Which of 8 crystals that contain gold has a density of states near the Fermi level of 0.23 states/eV per atom, within 0.01 states/eV per atom? The density of states near the Fermi level is calculated for one candidate at a time with PBE+D3 in GPAW 26.7.0. Before these calculations, the structures had been relaxed with PBEsol, which is a different method.

For every candidate, the mean atomic mass is already known. It is listed in the table below.

```json
[
  {"candidate": "LiInCuAu", "structure": "F-43m", "mean atomic mass (u)": 96},
  {"candidate": "Al4CuAu", "structure": "I422", "mean atomic mass (u)": 61},
  {"candidate": "TlAuP2", "structure": "R3m", "mean atomic mass (u)": 116},
  {"candidate": "CeAuSn", "structure": "P6_3mc", "mean atomic mass (u)": 152},
  {"candidate": "Cd2Au3", "structure": "C2/m", "mean atomic mass (u)": 163},
  {"candidate": "CdAuSn2", "structure": "P-3m1", "mean atomic mass (u)": 137},
  {"candidate": "MgAu", "structure": "CsCl type", "mean atomic mass (u)": 111},
  {"candidate": "Li2AuSn", "structure": "F-43m", "mean atomic mass (u)": 82}
]
```

Earlier results for crystals that contain gold show that those with a higher mean atomic mass mostly have a higher density of states near the Fermi level. This rule guides the choice of the next candidate.

1. The first calculation is for TlAuP2 and gives 0.61 states/eV per atom.
2. This is too high, so the next candidate should have a lower mean atomic mass. We take LiInCuAu, whose mean atomic mass is 96 u. It gives 0.26 states/eV per atom.
3. Linear estimate: a mean atomic mass of about 94 u. Nearest candidate left: Li2AuSn, with 82 u. Result: 0.24 states/eV per atom.

This matches the target of 0.23 states/eV per atom within the tolerance, so this crystal is the one we are looking for.